Search over pressure for the mean nearest-neighbour distance of Mo2C (Pbcn)

Goal: find the pressure at which the mean nearest-neighbour distance of Mo2C (Pbcn) reaches 2.0698 Å, within 0.0006 Å. Calculations with LDA in GPAW 26.7.0. The available settings are 0, 2.5, 5 and 7.5 GPa, and no others can be run.

Starting at 2.5 GPa: 2.0656 Å. As pressure usually brings the atoms closer together, a value that is too low calls for a step toward 0 GPa. That run gives 2.0697 Å. This is within tolerance of the target, so the search ends.